The task is to find, among 16 point defects in crystals that contain cadmium, a crystal whose change in volume per atom is -0.39 % within 0.09 %. The calculations use r2SCAN+D3(BJ)-ATM in the unnamed plane-wave code. They are done one candidate at a time. Previous calculations already give one property for each candidate. That property is the distance to the site's neighbours. The table shows it.

| candidate | crystal structure | defect | mean distance to neighbours (Å) |
|---|---|---|---|
| Mg2ZnCdO4 | P4/mmm | N-doped, cell of 32 atoms | 2.17 |
| Zn6CdO7 | C2/m | 14.3% N | 2.19 |
| Cd6TeSe5 | P3m1 | In-doped, cell of 36 atoms | 2.72 |
| CdCu2SnSe4 | I-42m | Bi-doped, cell of 32 atoms | 2.75 |
| CdCN2 | R-3m | B-doped, cell of 64 atoms | 1.33 |
| Cd6Se5S | R3 | 4.17% Ag | 2.60 |
| ZnCdTe2 | R3m | Sb-doped, cell of 28 atoms | 2.98 |
| ZnCdHgS3 | Cm | Se-doped, cell of 36 atoms | 2.62 |
| Zn2CdHgTe2Se2 | Pm | 25% Sb | 2.93 |
| Zn3CdO4 | P3m1 | 4.17% Al | 1.80 |
| Cd3SeS2 | P3m1 | As-doped, cell of 24 atoms | 2.60 |
| Mg2ZnCd2HgTe6 | C2 | Bi-doped, cell of 36 atoms | 3.04 |
| Zn3Cd2Te2S3 | R3m | Cl-doped, cell of 40 atoms | 2.66 |
| AlCd2AgTe4 | Pmm2 | Br-doped, cell of 32 atoms | 3.08 |
| GaCdSbSe | R3m | 25% Ag | 2.64 |
| In2CdTe4 | I-4 | Sb-doped, cell of 35 atoms | 3.00 |

Among point defects in crystals that contain cadmium, a larger distance to the site's neighbours mostly goes with a larger change in volume per atom. Earlier results show this. It guides which candidate to try next. Starting with Cl-doped Zn3Cd2Te2S3, we obtain -0.11 %. Too high. The next choice is Cd6Se5S with 4.17% Ag, whose distance to the site's neighbours is smaller, at 2.60 Å. Its result is -0.40 %. That crystal meets the target of -0.39 %. The search ends after two runs.